Target: a band gap of 1.684 eV for Zn2SeS (R3m), with a tolerance of 0.006 eV. The setting to vary is the strain along [0001] under uniaxial stress, and the calculations use revPBE in Quantum ESPRESSO 7.5. Before these calculations, the structures were relaxed with PBEsol. The settings available for the runs are -0.8, 0, +0.8 and +1.6 %, and no others.

At 0 %, the first result is 1.651 eV. Since the value is too low and one run cannot tell the direction, we also run at -0.8 %. The result is 1.687 eV.

The value lies within the tolerance of the target, so no further runs are needed. The runs, interpolated, would give exactly 1.684 eV at about -0.733 %.